### Searching crystals of space group R3m for a target volume per atom

Which of 8 crystals of space group R3m has a volume per atom of 28.62 Å³, within 0.50 Å³? We calculate the volume per atom with MACE-MPA-0+D3(BJ) in MACE, one candidate after another. The mean atomic mass of each candidate is already known and appears in the following table.

```
candidate  mean atomic mass (u)
Ga4InP5                   54.86
Mg5Zn3O8                  27.85
MoSeS                     68.99
BiAsTe2S                 114.23
ZnS                       48.72
Al2AsP                    39.96
Zn2PbI6                  122.15
ZnCdTe2                  108.25
```

The choice follows a trend from earlier results for crystals of space group R3m: where the mean atomic mass is higher, the volume per atom is mostly larger as well. For the first candidate, Al2AsP, the calculation yields 21.35 Å³. To bring the result up, we take a crystal with a higher mean atomic mass, namely MoSeS at 68.99 u. Its result is 18.65 Å³. Contrary to the rule of thumb, MoSeS takes the result further from the target, which shows that the mean atomic mass is not all that counts. We continue with BiAsTe2S, whose mean atomic mass is higher at 114.23 u, because the last result is too low. This yields 28.77 Å³. This crystal is the one the search looks for, so it ends here.